At which pressure does the volume per atom of HfTiSiSnO8 (I-4m2) come to 10.67 Å³, within 0.03 Å³? I answered this with r2SCAN calculations in the unnamed plane-wave code. Runs can be done at 0, 4, 8, 12 and 16 GPa and at no other setting.

My first run was at 0 GPa. It gave 11.36 Å³.

The value so far is too high. Since pressure lowers the volume per atom, I moved to 4 GPa, which gave 11.16 Å³.

A straight line through the last two runs reaches the target at about 13.8 GPa. The nearest setting available is 12 GPa, and it gave 10.82 Å³.

Drawing a straight line through the last two results, I expected the target near 15.5 GPa. The closest setting I could use was 16 GPa, which gave 10.66 Å³.

Since this lies within the tolerance, no further runs were needed. The search took four runs in total.